## Search over biaxial strain in the (0001) plane for a target density in MgZn2O3 (P-3m1)

The objective was a density of 5.70 g/cm³ (tolerance 0.02 g/cm³) for MgZn2O3 (P-3m1), adjusted through the biaxial strain in the (0001) plane. Runs were done in Quantum ESPRESSO with PBE+D3(BJ). The available runs covered 0, +1.5, +3 and +4.5 %, and nothing in between or beyond.

The first run, at 0 %, gave 5.80 g/cm³.

The last result was too high. The next setting, +1.5 %, was chosen on the side indicated by the fact that stretching a crystal usually lowers its density. It gave 5.69 g/cm³.

The result met the target of 5.70 g/cm³ within the tolerance, so no further runs were made.